To find which of 13 crystals of space group P-4m2 came to a maximum zone-centre phonon frequency without LO shift of 568.7 cm⁻¹, within 20.0 cm⁻¹, candidates were calculated singly in SevenNet with SevenNet-l3i5. Values of mean nearest-neighbour distance from earlier calculations were available for all candidates and are given below.

```
candidate   mean nearest-neighbour distance (Å)
Ga3InN4                                  2.0048
NbCo3Cu3Ru                               2.5718
MnFeCo3Ni3                               2.4726
GaAlN2                                   1.9208
Mg3Ni8Pd                                 2.5124
YNbS2O2                                  2.3117
HfVO4                                    1.9880
Al2SbAs                                  2.5716
AlGaIn2P4                                2.4453
GaSbN2                                   2.0641
LiIn3P2Te2                               2.6625
NiPt2IrGe2                               2.4646
Hf3TiS8                                  2.5261
```

Among crystals of space group P-4m2, a larger mean nearest-neighbour distance had mostly gone with a lower maximum zone-centre phonon frequency without LO shift in earlier results. The choice was guided by this. For the first candidate, LiIn3P2Te2, the result was 322.9 cm⁻¹. Too low. The search moved to a smaller mean nearest-neighbour distance and chose YNbS2O2, at 2.3117 Å, which gave 390.2 cm⁻¹. The result was too low, so a crystal with a smaller mean nearest-neighbour distance was taken next: Ga3InN4, whose mean nearest-neighbour distance is 2.0048 Å. It gave 639.0 cm⁻¹. A straight line through the last two results put the target at a mean nearest-neighbour distance of about 2.0915 Å. Of the remaining candidates, GaSbN2 came nearest, at 2.0641 Å, and it gave 558.5 cm⁻¹. The search ended here, since this was the crystal that had been sought.